# Minimum direct gap of crystals that contain bromine: screening for a target value

Which of 12 crystals that contain bromine has a minimum direct gap of 4.289 eV, within 0.050 eV? The minimum direct gap is calculated with PBE+D3(BJ) in CP2K, one candidate at a time. The calculations used structures previously relaxed with PBEsol.

Already available for all candidates is the mean atomic mass:

| candidate | structure | mean atomic mass (u) |
|---|---|---|
| Tl2Ge2I3Br3 | Cm | 117 |
| KBr2Cl | P4/mmm | 59 |
| CdHgPBr | Pmm2 | 106 |
| Na5BrCl4 | R-3m | 34 |
| RbBr2Cl | P4/mmm | 70 |
| NaBr2Cl | P4/mmm | 55 |
| CuAgBr2 | R3m | 83 |
| K2Ge2I3Br3 | Cm | 84 |
| Cs2Ge2I3Br3 | Cm | 103 |
| Rb2Ge2I3Br3 | Cm | 94 |
| AgBi2S3Br | P2_1/m | 100 |
| CsBr2Cl | P4/mmm | 82 |

For crystals that contain bromine, a higher mean atomic mass has mostly been found together with a smaller minimum direct gap in earlier results. The next candidate was selected on this basis. CsBr2Cl is calculated first: 1.625 eV. Below target, hence a candidate with a lower mean atomic mass: Na5BrCl4 (mean atomic mass 34 u) gives 4.261 eV. Na5BrCl4 gives 4.261 eV, which is accepted.